## Which of the crystals that contain magnesium has the wanted elastic constant C33

Which of 10 crystals that contain magnesium has an elastic constant C33 of 87 GPa, within 6 GPa? We answer this by calculating the elastic constant C33 with r2SCAN in the unnamed code, one candidate after the other. The table below lists the mean nearest-neighbour distance of every candidate, as known from earlier calculations.

| candidate | mean nearest-neighbour distance (Å) |
|---|---|
| Mg2TeSe (R3m) | 2.63 |
| MgZnHgO3 (P3m1) | 1.99 |
| MgO (P4_2/mnm) | 1.95 |
| MgO (wurtzite) | 1.97 |
| Mg3ZnIn2 (P-62m) | 2.98 |
| MgZr2As3Cl (P4/mmm) | 2.66 |
| MgCdO2 (P3m1) | 2.02 |
| MgSnO3 (R-3) | 2.04 |
| MgS (wurtzite) | 2.45 |
| MgZn2S3 (P3m1) | 2.35 |

For crystals that contain magnesium, earlier results suggest that the elastic constant C33 is mostly lower when the mean nearest-neighbour distance is larger. The choice of candidates follows this trend. For the first candidate, MgO (wurtzite), the calculation gives 122 GPa. That is too high, so the next candidate has a larger mean nearest-neighbour distance: MgSnO3, with 2.04 Å. It gives 247 GPa. The result for MgSnO3 does not follow the rule of thumb and moves away from the target. We keep in mind that the mean nearest-neighbour distance is not the only factor and go on. Since the value is too high, we pick Mg3ZnIn2, whose mean nearest-neighbour distance is larger at 2.98 Å. The calculation gives 93 GPa. This crystal therefore meets the target of 87 GPa, and the search is complete after three runs.